The effective electron mass of TaNO (P2_1/c) is to reach 0.895 mₑ, within 0.009 mₑ, by a suitable choice of strain along [100] under uniaxial stress. Calculations with LDA in VASP find it. Only the settings -0.75, 0, +0.75 and +1.5 % can be used for runs.

At 0 %, the first run gives 0.768 mₑ. Too low. A single run does not tell the direction, so we try +0.75 % as well and get 0.819 mₑ. Drawing a straight line through the last two points puts the target near +1.87 %. We run the nearest setting, +1.5 %, and get 0.897 mₑ. Close enough to 0.895 mₑ, within the tolerance. Done.